### Which share of Na replaced by Li gives the target volume per atom for NaI (rock salt)

To find out which share of Na replaced by Li brought the volume per atom of NaI (rock salt) to 27.06 Å³ (within 0.30 Å³), I did a series of calculations in VASP 6.6.1 with r2SCAN. Only the settings 0, 25, 75 and 100 % were available for runs, so I could not check anything in between.

The first run, at 0 %, gave 33.73 Å³. The result from the first run, made at an end setting, was too high. Because no setting existed past that end, the search could only continue in one direction, and 25 % gave 32.16 Å³.

The result had moved toward the target without reaching it, so I pushed on to 100 % and got 26.95 Å³. That matched the target of 27.06 Å³ within the tolerance, so I stopped. An interpolation between the calculated points gave about 98.4 % for exactly 27.06 Å³.

Here are all the runs described above, in the order I ran them:

```
share replaced (%)  volume per atom (Å³)
0                                  33.73
25                                 32.16
100                                26.95
```